Runs with r2SCAN in VASP are used to find the pressure at which NaCNO (R3m) reaches a volume per atom of 12.36 Å³. A deviation of up to 0.10 Å³ is accepted. We can run at 0, 2, 4 and 8 GPa. No other settings are possible.

The first run, at 0 GPa, gives 13.79 Å³. So far the result is too high. Since pressure lowers the volume per atom, the next run uses 4 GPa. The result is 12.37 Å³. This falls within the tolerance of the target value, 12.36 Å³. The search ends after two runs.